At what biaxial strain in the (010) plane does the density of AgMo (Cmmm) come to 10.67 g/cm³, within 0.01 g/cm³? Calculations with PBEsol in Quantum ESPRESSO answer this. The computed data cover only the settings -2.4, -1.2, 0, +1.2 and +2.4 %.

At 0 % the result is 10.78 g/cm³. It is known that stretching a crystal usually lowers its density. As the value obtained so far is too high, +1.2 % is chosen next and yields 10.72 g/cm³.

A linear estimate places the target at about +2.2 %. The run at the nearest setting, +2.4 %, yields 10.67 g/cm³. This is within the tolerance of the target, and the search ends.

A complete list of the runs, in the order made, follows.

| strain (%) | density (g/cm³) |
|---|---|
| 0 | 10.78 |
| 1.2 | 10.72 |
| 2.4 | 10.67 |